Candidates for a given ionisation energy among films that contain oxygen

Among 10 films that contain oxygen, a crystal with an ionisation energy of 6.366 eV, within 0.100 eV, is sought. Candidates are calculated one after the other with LDA in CP2K 2026.2. The following table lists the mean nearest-neighbour distance of the candidates, taken from earlier calculations.

```
candidate            crystal structure                    film  mean nearest-neighbour distance (Å)
VAlO4(100)                       I-4m2                   5.5 Å                               1.7500
SiGeO4(100)                    P-42_1m                   6.5 Å                               1.7485
AlCoO3(10-11)                      R-3                   7.9 Å                               1.7930
TiSiO4(100)                       Cmmm                  12.6 Å                               1.7676
KScO2(11-20)                      R-3m                   8.0 Å                               2.1701
TiO2(001)                     I4_1/amd                   4.9 Å                               1.9005
LaAlO3(100)                     I4/mcm                   8.1 Å                               1.9449
AlGaCu2O4(10-10)                 P-3m1                  12.6 Å                               1.8545
Zn5Cd3Sn2O10(11-20)                  –  8 Å, Sn at the surface                               1.9701
HgSO4(100)                      Pmn2_1                   9.8 Å                               1.6105
```

The selection is guided by a trend seen in earlier results for films that contain oxygen: where the mean nearest-neighbour distance is larger, the ionisation energy is mostly lower. A first calculation was made for Zn5Cd3Sn2O10(11-20), giving 5.629 eV. The value is too low. The search moves to a smaller mean nearest-neighbour distance. For TiO2(001), with 1.9005 Å, the result is 6.344 eV. This is the crystal that was looked for, and no further candidates are examined. In total, two runs were required.